Sought here is the biaxial strain in the (0001) plane at which Ga3In9TeSe6S5 (P31m) attains an effective hole mass of 0.27 mₑ, within 0.01 mₑ, as calculated with PBE+D3(BJ) in GPAW. Runs are restricted to -3, -2, -1 and 0 %, and no intermediate settings can be computed.

At -1 %, the first run gives 0.24 mₑ. This is below the target, and one run does not show which way to go, so a second run is made at -3 %. It gives 0.31 mₑ. A straight line through the last two runs reaches the target at about -1.9 %. The nearest available setting is -2 %, which gives 0.27 mₑ. This lies within the tolerance, and the search ends here.